In search of the right pressure: the density of K2LuAgCl6 (Fm-3m)

At which pressure does the density of K2LuAgCl6 (Fm-3m) reach 3.312 g/cm³, within 0.020 g/cm³? Calculations with PET-OMat-S in UPET are used to answer this question. Calculations are available only at the following settings: 0, 1, 2 and 4 GPa.

The first run, at 0 GPa, gives 3.204 g/cm³. It is well established that pressure raises the density. As the current result was too low, the setting 1 GPa was the sensible next choice, and it returned 3.322 g/cm³. The value is acceptably close to 3.312 g/cm³, and no further runs are required.